Among 15 crystals of space group P4/mmm, we look for a crystal whose density equals 12.7 g/cm³ within 0.3 g/cm³. Each candidate is calculated in turn with PBEsol in the unnamed code.

The following table gives the mean atomic mass of each candidate, available before the search.

\begin{tabular}{lr}
\hline
candidate & mean atomic mass (u) \\
\hline
Zn2AsH & 52 \\
InAg6Sn & 110 \\
TaMo2 & 124 \\
CoNi6Pt & 76 \\
Sc2GaCu & 56 \\
TiWCN & 64 \\
TaAlCu2 & 84 \\
Ti2CoCu & 55 \\
Nb3AlRu2 & 85 \\
Ti2CoW & 85 \\
PdIrSi2 & 89 \\
PtMo & 146 \\
Cd3SnTe2S2 & 97 \\
Ti2CdSi & 59 \\
TiTaAl6 & 49 \\
\hline
\end{tabular}

For crystals of space group P4/mmm, earlier results link a higher mean atomic mass to a higher density in most cases, which directs the search. The search begins with CoNi6Pt, which yields 11.4 g/cm³. Since the result is too low, the next candidate has a higher mean atomic mass. For PdIrSi2 (89 u), we obtain 10.9 g/cm³. Contrary to the rule of thumb, PdIrSi2 lands further from the target, which shows that mean atomic mass is not all that counts. The search goes on. Since the result is too low, the next candidate has a higher mean atomic mass. For InAg6Sn (110 u), we obtain 10.2 g/cm³. The calculation for InAg6Sn runs against the rule of thumb and moves away from the target, so factors besides mean atomic mass play a role. We continue. Since the result is too low, the next candidate has a higher mean atomic mass. For TaMo2 (124 u), we obtain 12.9 g/cm³. With this result, the search finds the crystal that matches the target of 12.7 g/cm³.